Goal: find the strain along [001] under uniaxial stress at which the density of NaBr (rock salt) reaches 3.294 g/cm³, within 0.004 g/cm³. Calculated with r2SCAN in VASP. We can compute at -2, -1, 0, +1 and +2 % and at no other settings.

Run 1, at 0 %, gives 3.274 g/cm³. So far the value is too low. We know that stretching a crystal usually lowers its density. That points to -1 %, which gives 3.296 g/cm³. This is within the tolerance of the target. The search ends.